## On the dependence of the in-plane stress of CsKHfF6 (P3m1) on biaxial strain in the (0001) plane

This section determines the biaxial strain in the (0001) plane at which CsKHfF6 (P3m1) attains an in-plane stress of -0.53 GPa, within 0.10 GPa, using PBE calculations carried out in SIESTA. Calculations are available at -2.4, -1.2, +1.2 and +2.4 % and at no other settings.

We begin at +2.4 %, where the calculation yields 0.99 GPa. With the current result too high, the next step follows from the fact that more stretching needs more tensile stress. That step is -1.2 %, and its value is -0.54 GPa.

This lies within the tolerance of the target, and the search ends after two runs. Between the calculated points, interpolation gives about -1.18 % as the setting for exactly -0.53 GPa.